The question is at which share of B replaced by Ga the mean nearest-neighbour distance of BAs (zinc blende) reaches 2.2427 Å, within 0.0200 Å. I answered it with calculations using PBE in GPAW 26.7.0. Runs were only possible at 0, 25, 50, 75 and 100 %, so the answer is limited to those points.

I began at 75 % and got 2.2883 Å. To see which way to go from a value that is too high, a second run at 50 % is needed. It gives 2.2384 Å. That matches 2.2427 Å within tolerance, so the search is done.